The task is to find the biaxial strain in the (100) plane at which HfPtS4 (P2/m) has a density of 7.22 g/cm³. A result within 0.01 g/cm³ counts. We use LDA in VASP 6.6.1. Keep in mind that we cannot pick any setting we like. Runs exist for -0.75, 0, +0.75 and +1.5 % and nothing else.

The first run is at 0 %. It gives 7.26 g/cm³. We are too high at the moment. Recall that stretching a crystal usually lowers its density. This points us to +0.75 %, which gives 7.20 g/cm³. Here we must stop. The results for 0 % and +0.75 % bracket the target of 7.22 g/cm³. Yet both miss the tolerance, and there is no setting between them. We report +0.75 % as the closest, with 7.20 g/cm³. Linear interpolation puts the target near +0.50 %.